We want the biaxial strain in the (100) plane at which In2CuAgSe2S2 (P-4) has a density of 5.089 g/cm³, to within 0.005 g/cm³. The runs use PBE in GPAW 26.7.0. The available settings are -1.6, -0.8, 0, +0.8 and +1.6 %. There are no runs at any other setting.

Starting point: -1.6 %, which gives 5.187 g/cm³. The value so far is too high. Since stretching a crystal usually lowers its density, the next setting to try is -0.8 %, on the side that this points to. It gives 5.158 g/cm³. A straight line through the last two runs reaches the target at about +1.10 %. The nearest available setting is +0.8 %, which gives 5.108 g/cm³. Draw a straight line through the last two points: it hits the target near +1.41 %. We take +1.6 %, the closest setting, and get 5.087 g/cm³. That is close enough to 5.089 g/cm³, within the tolerance, so the search ends after four runs.